## The pressure at which CdPbS2 (P3m1) reaches a target band gap

Runs with WC in GPAW are used to find the pressure at which CdPbS2 (P3m1) has a band gap of 1.081 eV, to within 0.006 eV. The geometries were taken from an earlier relaxation with PBE. Calculations are available only at the following settings: 0, 0.5, 1, 1.5 and 2 GPa.

A first calculation at 0 GPa gives 1.141 eV. With the first value too high at an end of the available range, all remaining settings lie on one side of it. Next comes 1 GPa, at which the result is 1.084 eV. This is within the tolerance, and the search ends after two runs.